For Sr2ZrRuO6 (I4/m) we search for the biaxial strain in the (001) plane that gives a density of 5.78 g/cm³ within 0.02 g/cm³. Each run is a MACE-MPA-0 calculation in MACE. Only -4.5, -3, -1.5 and 0 % are available as settings for a run.

We start at 0 % and get 5.71 g/cm³.

The value so far is too low. Since stretching a crystal usually lowers its density, the next setting to try is −3 %, which gives 5.93 g/cm³.

Drawing a straight line through the last two points puts the target near −1.0 %. So we go to −1.5 %, which gives 5.82 g/cm³.

Between the neighbouring settings −1.5 % and 0 % the result passes through 5.78 g/cm³, but neither run lands within the tolerance. The nearest is −1.5 % with 5.82 g/cm³. A straight line between the two results puts the crossing at about −1.0 %. No setting is found.